### Determination of the share of S replaced by Te that gives InBiS3 (R3m) a prescribed band gap

The aim is to establish the share of S replaced by Te for which the band gap of InBiS3 (R3m) lies within 0.040 eV of 0.383 eV. To this end, runs at several settings were made with r2SCAN+D3(BJ) in VASP. The available settings are restricted to 0, 33.3, 50, 83.3 and 100 %, and no intermediate values can be computed.

The first run, at 33.3 %, gives 0.852 eV. As the result is too high and its dependence on the setting is not yet known, a second run is carried out at 0 %. The value obtained is 1.490 eV. A linear estimate from the last two results places the target near 58 %. The run is therefore made at 50 %, the closest setting available, and yields 0.714 eV. On a linear estimate from the preceding two runs, the target should be met near 71 %. The next run is at 83.3 %, the nearest setting available, and gives 0.411 eV. The deviation from the target is within the tolerance, and the search ends here.